The task is to identify which of 11 crystals of space group R3m that contain phosphorus reaches a bulk modulus of 79 GPa within 1 GPa. Calculations with MACE-MPA-0 in MACE treat one candidate at a time. For each candidate, the mean nearest-neighbour distance is known from earlier calculations and is given below.

```
candidate    mean nearest-neighbour distance (Å)
GaB3SbP3                                   2.084
Al8As4P3N                                  2.270
Al5B2As5P2                                 2.296
In5AsP3N                                   2.467
Ga5AsP4                                    2.392
In8As4P3N                                  2.495
AlIn4As3P2                                 2.563
GaBAsP                                     2.112
Ga8As4P3N                                  2.294
Al4In3As3P4                                2.470
Al8SbP7                                    2.389
```

For crystals of space group R3m that contain phosphorus, earlier results indicate that the mean nearest-neighbour distance and the bulk modulus mostly move in opposite directions: a larger mean nearest-neighbour distance tends to accompany a smaller value of bulk modulus. The choice of candidates follows this. First, GaB3SbP3 is calculated, giving a bulk modulus of 109 GPa. This result is too high, so the next candidate has a larger mean nearest-neighbour distance: Ga5AsP4, with 2.392 Å. It gives 79 GPa. With this result the search for a crystal matching 79 GPa is complete.